Here, 9 crystals of space group P4/mmm that contain nitrogen are candidates. One of them should have a shear modulus of 62.9 GPa, within 4.0 GPa. The candidates are calculated one by one with LDA, using SIESTA 5.4.2. Earlier calculations give the following values of formation energy for the candidates.

```
candidate,formation energy (eV/atom)
Ca2MgSbN,-1.2874
YInN2,-1.2260
YScN2,-2.3938
Ca2MgAsN,-1.3280
ZrHfN2,-2.4093
ScGaN2,-1.4646
YSc2GaN4,-1.9040
ZrTiN2,-2.3280
ScBN2,-0.5356
```

For crystals of space group P4/mmm that contain nitrogen, earlier results indicate that a higher formation energy mostly goes with a lower shear modulus. The candidates are chosen with this in mind.

A first calculation is made for YScN2. It gives 147.9 GPa. Too high a value is found. Next comes Ca2MgSbN, whose formation energy is higher, at −1.2874 eV/atom. The result is 61.4 GPa. This crystal is accordingly the one looked for, and no further crystals are examined.